### Searching among crystals of space group Pm for a crystal with a chosen density

Which of 15 crystals of space group Pm has a density of 11.994 g/cm³, to within 0.300 g/cm³? The density is calculated for one candidate after another with SCAN in VASP. Known values of mean atomic mass for the candidates are collected below.

```
candidate      mean atomic mass (u)
Si5Sn7                           81
HfGeSn4N8                        60
PdPt2RuGe4                      111
Ta2W2Si5Ge3                      91
Cd4TeSe2S                        96
NiPtSiGe                         89
AlGaIn2P4                        56
W2Mo2Si5Ge3                      76
GaIn3P4                          67
Ge2SeSO6                         35
Mg2BeCd2HgSe6                    80
Mg2BeCd2HgS6                     56
GaIn3SbAs3                       95
Al2GaInN4                        37
Al2GaIn5Sb2P6                    70
```

For crystals of space group Pm, earlier results indicate that density is mostly higher where mean atomic mass is higher. The search uses this to pick candidates. The first candidate is Mg2BeCd2HgS6, with a density of 4.199 g/cm³. Too low. Next is PdPt2RuGe4, whose mean atomic mass of 111 u is higher, with a result of 11.795 g/cm³. Here the result is within the tolerance around the target 11.994 g/cm³, so this is the crystal sought.